Aim: a crystal among 9 crystals of space group R-3m with a Drude plasma energy of 4.6 eV, within 0.1 eV. Method: r2SCAN in the unnamed plane-wave code, one candidate at a time. The table below lists the Fermi velocity of each candidate, taken from earlier calculations.

| candidate | mean Fermi velocity (×10⁵ m/s) |
|---|---|
| YZrN2 | 8.39 |
| HfNbB2 | 6.87 |
| VAlC2 | 5.67 |
| ZrHfN2 | 8.56 |
| Ti2GaC | 4.70 |
| ScZrN2 | 8.16 |
| TaSiC2 | 6.95 |
| Ti2AsC | 3.57 |
| Zn2InN | 5.94 |

For crystals of space group R-3m, earlier results show the Fermi velocity and the Drude plasma energy mostly rising together: a higher Fermi velocity, a higher Drude plasma energy. I choose the candidates with this in mind.

I start with Ti2GaC. Its Drude plasma energy comes out as 4.0 eV.

Since the result falls short of the target, I choose VAlC2, with a higher Fermi velocity of 5.67 ×10⁵ m/s. It yields 4.6 eV.

With this crystal the target is met, and I end the search after two runs.